Among 9 crystals that contain indium, the aim was a shear modulus of 36 GPa to within 1 GPa. Each candidate was calculated in turn with GFN1-xTB in tblite.

The volume per atom of each candidate was known from earlier calculations:

```
candidate    structure  volume per atom (Å³)
ScGa6InN8        P-42m                12.764
Al3GaIn6P10         C2                24.392
Al4InP5            R3m                22.475
AlGa2In2P5          C2                23.478
In3AsP2           C222                27.030
In3AsP2         Cmc2_1                27.035
Ga3InAs4         Pm-3m                19.048
Al2In3As3P2        R3m                24.492
Ga4InAs4P          I-4                23.875
```

Among crystals that contain indium, earlier results had shown that the shear modulus was mostly lower where the volume per atom was larger. We used this to pick candidates.

The search began with Al2In3As3P2, at 19 GPa. The value fell short of the target, so we moved to a smaller volume per atom and took ScGa6InN8 (12.764 Å³), which gave 44 GPa. The result was above the target, so Ga3InAs4 came next, at a larger volume per atom of 19.048 Å³. It gave 27 GPa. The search closed after three runs without a result. Judged by the values obtained and the rule guiding the search, the volume per atom sought lay between 12.764 Å³ and 19.048 Å³. None of the candidates not yet computed fell within those limits. The closest value was 44 GPa, for ScGa6InN8.